## Tuning the volume per atom of TiSi2C3 (P3m1) by strain along [0001] under uniaxial stress

Target: a volume per atom of 10.98 Å³ ± 0.01 Å³ for TiSi2C3 (P3m1). Parameter varied: strain along [0001] under uniaxial stress. Method: TM, VASP 6.6.1. Calculations can be carried out at the following settings only: -3, -2, -1 and 0 %.

An initial run at 0 % returns 11.16 Å³.
At this stage the result is too high, and stretching a crystal usually gives it more volume. Setting −1 % is therefore run next. It gives 11.09 Å³.
A straight line through the last two runs reaches the target at about −2.6 %. The nearest available setting is −3 %, which gives 10.96 Å³.
Since the target falls between the values at −3 % and −1 %, −2 % is chosen next and yields 11.03 Å³.
The search ends without a match. Settings −3 % and −2 % are adjacent, and their results bracket the target of 10.98 Å³, yet both fall outside the tolerance. The closest is −3 %, giving 10.96 Å³. Linear interpolation between them places the target at about −2.7 %.